## Searching crystals that contain copper for a target effective electron mass

We search 8 crystals that contain copper for an effective electron mass of 0.401 mₑ, allowing 0.020 mₑ. One candidate at a time is calculated with PBE in CP2K 2026.2. All calculations start from structures that had been relaxed with r2SCAN. Before the search, the band gap of each candidate is known from previous calculations, as listed below.

```
candidate,structure,band gap (eV)
CsCu2Cl3,Cmcm,1.77
Cu3AgO2,Cmce,0.53
CsCu2I3,Cmcm,2.04
CuBiBr4,R-3m,0.71
KNb2CuO6,R32,0.30
RbTiCuN2,P-4m2,0.79
CuBiCl4,R-3m,0.75
CuBiF4,R-3m,0.72
```

Earlier results hold a useful trend for crystals that contain copper. Their effective electron masses mostly fall as their band gaps rise, so a larger band gap points to a smaller effective electron mass, and this guides the choice. For the first candidate, Cu3AgO2, the result is 1.461 mₑ. This is too high, so the next candidate has a larger band gap: CsCu2I3, at 2.04 eV. It gives 0.267 mₑ. The linear estimate from the last two results places the target near a band gap of 1.87 eV. The closest candidate left is CsCu2Cl3 (1.77 eV), which yields 0.414 mₑ. This crystal is the one sought, and the search ends.